### Finding the shear strain between [100] and [001] that gives Si4SnC5 (I-4m2) a chosen mean nearest-neighbour distance

Calculations with PBE in the unnamed plane-wave code determine the shear strain between [100] and [001] that brings the mean nearest-neighbour distance of Si4SnC5 (I-4m2) to 1.922 Å within 0.001 Å. Calculations can be run at 0, +1.8, +3.6 and +5.4 % and at no other settings.

Starting at +3.6 %, the result is 1.920 Å.

Too low, direction unknown from one run. Second run at +1.8 % gives 1.927 Å. The target 1.922 Å lies between the results for +1.8 % and +3.6 %, yet both miss the tolerance. The nearest is +3.6 %, at 1.920 Å. Interpolating linearly gives roughly +3.1 %.